# Selecting one of the crystals that contain sodium by its density

To find which of 10 crystals that contain sodium has a density of 1.8 g/cm³ within 0.1 g/cm³, candidates are calculated one at a time with LDA in GPAW. Already available for all candidates is the mean atomic mass, listed here:

| candidate | mean atomic mass (u) |
|---|---|
| NaMoO3 (cubic perovskite) | 33.4 |
| NaF (rock salt) | 21.0 |
| NaNbO3 (Pna2_1) | 32.8 |
| NaAg2PS4 (P-42_1m) | 49.7 |
| NaSrP (P-62m) | 47.2 |
| NaZn2Ga2 (I4/mmm) | 58.6 |
| KNaH4N2 (Pm) | 11.8 |
| NaBr2F (P4/mmm) | 50.4 |
| NaGaS2 (I-42d) | 39.2 |
| NaAsSe2 (R3m) | 64.0 |

Earlier results for crystals that contain sodium show that those with a higher mean atomic mass mostly have a higher density. This guides the choice of the next candidate.

1. Starting with NaF, the density comes out at 3.0 g/cm³.
2. Since the value is too high, the search turns to a lower mean atomic mass, choosing KNaH4N2 (11.8 u). It gives 1.8 g/cm³.

That matches the target of 1.8 g/cm³, and the search stops with this crystal.